Dependence of the minimum direct gap of ScGaInN3 (P3m1) on the strain along [1-100] under uniaxial stress

At what strain along [1-100] under uniaxial stress does the minimum direct gap of ScGaInN3 (P3m1) come to 0.78 eV, within 0.01 eV? To find out, calculations were run with MS2 in VASP 6.6.1. Structural relaxation was done separately, with PBE, before the properties were calculated. Calculations are available only at the settings 0, +0.75, +1.5 and +2.25 %.

A first calculation at 0 % gives a value of 0.88 eV. First run: extreme setting, value too high. Only the settings on one side remain, so +1.5 % comes next. Result: 0.81 eV. A straight line fitted to the previous two runs crosses the target at about +2.14 %. The next calculation uses the closest available setting, +2.25 %, and yields 0.78 eV. Since this value is within the tolerance of the target value, no further runs are needed.